Using VASP with PBEsol, we search for the biaxial strain in the (111) plane giving InP (zinc blende) a density of 4.71 g/cm³, within 0.01 g/cm³. Any run has to use one of -1.5, -0.75, 0, +0.75 and +1.5 %.

A first run at 0 % returns 4.77 g/cm³. The value so far is too high. Since stretching a crystal usually lowers its density, the next run uses +1.5 %, which gives 4.67 g/cm³. The linear estimate from the last two runs is about +0.90 %. At +0.75 %, the nearest setting available, the result is 4.72 g/cm³. Since this falls within the tolerance, no further run is needed.